**Finding among crystals that contain carbon a crystal with a given density**

Which of 14 crystals that contain carbon has a density of 7.638 g/cm³, within 0.500 g/cm³? The density is calculated for one candidate at a time with PET-OMAD-S in UPET 0.3.1.

Each candidate's mean atomic mass is already known. The table below lists these values.

| candidate | structure | mean atomic mass (u) |
|---|---|---|
| TiNbC2 | P4/mmm | 41.20 |
| Si9C | R3m | 26.48 |
| Si5C | I-4m2 | 25.41 |
| Si6GeC | R3 | 31.64 |
| Ti2V2CN | C2/m | 37.27 |
| Nb3V2CN4 | Immm | 44.86 |
| HfTaCN | P3m1 | 96.36 |
| HfTaC2 | R-3m | 95.87 |
| Ti2W2CN | Imm2 | 81.57 |
| Si12Ge3C | Pm | 35.43 |
| Ta2CN | P4/nmm | 96.98 |
| HfTaC2 | P-3m1 | 95.87 |
| HfWSiC | Pmmm | 100.61 |
| Mo2Si5C7 | R3m | 29.74 |

Among crystals that contain carbon, a higher mean atomic mass has mostly gone with a higher density in earlier results. This trend guides the choice of candidates.

For the first candidate, Si9C, the calculation gives 2.444 g/cm³.

The result is below the target. The search therefore moves to a crystal with a higher mean atomic mass, TiNbC2 (41.20 u), which gives 6.522 g/cm³.

By a straight line through the two latest results, the target lies near a mean atomic mass of 45.23 u. So next is Nb3V2CN4, at 44.86 u: 7.568 g/cm³.

This crystal is the one that was looked for, so the search ends here.